### Locating the share of C replaced by Ge at which SiC (zinc blende) reaches a set volume per atom

The aim is to find the share of C replaced by Ge at which SiC (zinc blende) has a volume per atom of 15.17 Å³, to within 0.60 Å³. Calculations use PBE in VASP 6.6.1. Only the settings 0, 25, 50, 75 and 100 % can be computed, and the search is restricted to them.

At 75 %, the first result is 18.44 Å³. This is too high, and one run does not show which way to go. A second run at 100 % gives 21.92 Å³.

The straight line through the last two results meets the target at roughly 52 %. Running at the nearest setting, 50 %, gives 15.30 Å³. That meets the target of 15.17 Å³ within the tolerance. The search ends after three runs.